To see where the phonon-limited electron mobility at 300 K normal to the strained plane of SnO2 (rutile) comes to 400 cm²/(V s) within 3 cm²/(V s), I varied the biaxial strain in the (001) plane and calculated each case with PBEsol in Quantum ESPRESSO 7.5. The mobility also draws on other calculations: HSE06 bands from VASP, and GGA electron–phonon couplings from Quantum ESPRESSO. The settings available to me are -3, -2, -1 and 0 %, and nothing in between.

I began with 0 %, which gave 436 cm²/(V s). The value from my first run was too high, and that run had used the last setting available in that direction. That left one side only, so I tried −1 % and got 423 cm²/(V s).

A linear estimate from the two latest runs gives about −2.8 %. The nearest available setting is −3 %, and there the result was 380 cm²/(V s). A straight line through the last two runs reaches the target at about −2.1 %. The nearest setting I could use was −2 %, and it gave 402 cm²/(V s). That falls within the tolerance, so I did not need further runs. It took four runs in all.